## Finding the biaxial strain in the (110) plane that gives MgO (rock salt) a prescribed phonon-limited electron mobility at 300 K normal to the strained plane

Calculations with r2SCAN in VASP 6.6.1 are used to determine the biaxial strain in the (110) plane at which the phonon-limited electron mobility at 300 K normal to the strained plane of MgO (rock salt) equals 261 cm²/(V s), within 4 cm²/(V s). For the mobility, the bands were fitted to HSE06 in VASP, and the electron–phonon couplings come from a GGA in Quantum ESPRESSO. It is assumed that runs are possible at 0, +1.2, +2.4 and +3.6 % and at no other settings.

A first run is made at 0 %, and a value of 317 cm²/(V s) is obtained.

The first run was made at the extreme setting, and the value obtained is too high. Only settings on one side remain, so +1.2 % is taken next. It gives 296 cm²/(V s).

The linear estimate from the last two runs is about +3.2 %. Since +3.6 % is the nearest available setting, it is chosen, and it gives 242 cm²/(V s).

Drawing a straight line through the two most recent results places the target at about +2.8 %. The calculation is carried out at +2.4 %, the setting closest to this, giving 260 cm²/(V s).

This is within the tolerance, and the search is ended.